The question is at which strain along [111] under uniaxial stress the volume per atom of MgO (rock salt) reaches 9.481 Å³, within 0.008 Å³. Calculations with PBEsol in VASP answer it. The calculations cover only the settings 0, +0.75, +1.5 and +2.25 %.

Starting at 0 %, the value is 9.326 Å³. So far the value is too low. It is known that stretching a crystal usually gives it more volume. The search therefore moves to +0.75 %, which gives 9.375 Å³.

A linear estimate from the last two runs puts the target near +2.37 %. The closest available setting is +2.25 %, which gives 9.478 Å³. This is within the tolerance. The search ends here.